### Screening crystals that contain cadmium for a target maximum zone-centre phonon frequency without LO shift

The search covers 12 crystals that contain cadmium. Sought: a maximum zone-centre phonon frequency without LO shift of 510 cm⁻¹ within 40 cm⁻¹, calculated with MACE-MPA-0 in MACE, one candidate per run. Candidates and their bulk modulus from prior calculations:

```
candidate	bulk modulus (GPa)
MnCdSn2O6 (R3)	139.18
CaZnCd2O4 (Amm2)	85.82
Mn5CdSe6 (C2/m)	58.64
Cd4Te2SeS (C2/m)	46.86
ZnCdSb2O7 (Imma)	147.14
CdAl2O4 (R3m)	140.57
Ba2CdHgO4 (Pmn2_1)	54.03
TiCdB2O6 (R-3)	127.96
Cd4B3SbO10 (Cm)	78.24
CaZnCd2O4 (P3m1)	89.34
Cd2SeS (R-3m)	63.56
Cd5CuO6 (P31m)	94.54
```

Among crystals that contain cadmium, those with a higher bulk modulus have mostly had a higher maximum zone-centre phonon frequency without LO shift in earlier results. The choice follows this trend. Run 1: CdAl2O4. Result 681 cm⁻¹. The result is too high. The next candidate is TiCdB2O6, with a lower bulk modulus of 127.96 GPa. It gives 1154 cm⁻¹. The result for TiCdB2O6 moved away from the target, against the rule of thumb. The bulk modulus is not all that counts. A lower bulk modulus should lower the result. Candidate Cd2SeS (63.56 GPa) gives 202 cm⁻¹. Linear estimate from the last two results: bulk modulus about 84.40 GPa. Closest remaining candidate CaZnCd2O4 (Amm2) (85.82 GPa) gives 473 cm⁻¹. This crystal is the one sought. Search complete.